### Adjusting the pressure to obtain a chosen maximum atomic spin moment for Mn3Fe3GeSn (P-6m2)

In this section I look for the pressure that brings the maximum atomic spin moment of Mn3Fe3GeSn (P-6m2) to 1.67 μB, within 0.01 μB, with calculations done in VASP at the PBEsol level. Only the settings 0, 2.5, 5 and 10 GPa were available for the runs.

Starting at 0 GPa, the calculation returns 1.77 μB. Run one used an end setting and came out too high. That leaves settings on one side only. Next is 2.5 GPa, which gives 1.73 μB. Drawing a straight line through the last two results, the target would be reached at about 6.2 GPa. The closest setting available is 5 GPa, and it gives 1.71 μB. A straight line through the last two runs reaches the target at about 10.0 GPa, so the next run was made at the nearest available setting, 10 GPa, which gives 1.67 μB. As this falls within the allowed deviation from 1.67 μB, the search stopped here, having taken four runs in total.